Search over biaxial strain in the (010) plane for the target mean nearest-neighbour distance of GaIn3Sb2As2 (Cm)

Runs with r2SCAN in VASP 6.6.1 determine at which biaxial strain in the (010) plane the mean nearest-neighbour distance of GaIn3Sb2As2 (Cm) equals 2.64 Å, within 0.01 Å. Our setup supports runs at -1.2, 0, +1.2 and +2.4 % only.

Starting at +1.2 %, the calculation gives 2.62 Å. The value so far is too low. Since stretching a crystal usually moves its atoms apart, the search moves to +2.4 %, which gives 2.64 Å. This lies within the tolerance of the target, so the search ends here.